**Which crystal to pick among crystals of space group I4/mmm for a target transverse speed of sound**

The goal here is to find, among 9 crystals of space group I4/mmm, one with a transverse speed of sound of 3.02 km/s, within 0.04 km/s. Candidates were calculated one after another with MEAM in LAMMPS 22 Jul 2025.

Earlier calculations give the following values of volume per atom for the candidates.

```
candidate	volume per atom (Å³)
FeNi2	11.336
FePd3	14.238
CoNi3	10.991
Mn2FeCo5	11.347
Ni8W	11.341
V4Pd5	14.438
Co3Pd2	12.546
Pd8Mo	14.750
MnNi4	11.222
```

Among crystals of space group I4/mmm, a larger volume per atom has mostly gone with a lower transverse speed of sound in earlier results, and the search uses this.

The first candidate is CoNi3, whose transverse speed of sound comes out at 3.24 km/s. The result lies above the target. We therefore moved to a larger volume per atom and tried Mn2FeCo5 (11.347 Å³), which gives 2.34 km/s. A straight-line estimate through the last two results lands at a volume per atom of about 11.078 Å³. Since MnNi4, at 11.222 Å³, is closest among the rest, it was run next and gave 3.01 km/s. So this is the crystal we were after, and no further candidates need checking.